This part of the data set records a search for the biaxial strain in the (001) plane that brings the mean nearest-neighbour distance of BaSrHfTiO6 (F-43m) to 2.136 Å, to within 0.002 Å, using calculations with PET-MAD-S 1.6 in UPET. Runs can be carried out at -2.4, -1.6, -0.8 and 0 % and at no other settings.

Starting at -0.8 %, the value obtained is 2.147 Å. The value so far was too high, and since stretching a crystal usually moves its atoms apart, the search moved to -2.4 %, which gave 2.123 Å.

Drawing a straight line through the two most recent results puts the target at about -1.53 %. The closest setting that can be used is -1.6 %, which gives 2.135 Å. With this the search was complete, since the result is within the tolerance.